Using Quantum ESPRESSO with LDA, we screen 8 films with (100) faces that contain nitrogen one by one for a work function of 3.275 eV within 0.080 eV.

Each candidate's mean nearest-neighbour distance, taken from earlier calculations, is listed in the table.

```
candidate	crystal structure	film	mean nearest-neighbour distance (Å)
P3N5(100)	Imm2	6.5 Å	1.627
Y2Sc2InN5(100)	C2/m	14.1 Å	2.176
YSc5N6(100)	C2/m	4.8 Å	2.066
Cu2IN(100)	I-4m2	5.3 Å	1.963
HfTi5N6(100)	C2/m	4.5 Å	1.992
Sc3AlIn2N6(100)	C2/m	4.7 Å	2.071
WMoN2(100)	Pnnm	9.8 Å	2.098
ZrTiN(100)	Pmn2_1	6.3 Å	2.015
```

For films with (100) faces that contain nitrogen, earlier results link a larger mean nearest-neighbour distance mostly to a smaller work function. This guides the selection.

1. WMoN2(100) is tried first, with a work function of 4.813 eV.
2. This is too high, so a crystal with a larger mean nearest-neighbour distance follows: Y2Sc2InN5(100) (2.176 Å), giving 3.327 eV.

This crystal is the one sought, and the search ends.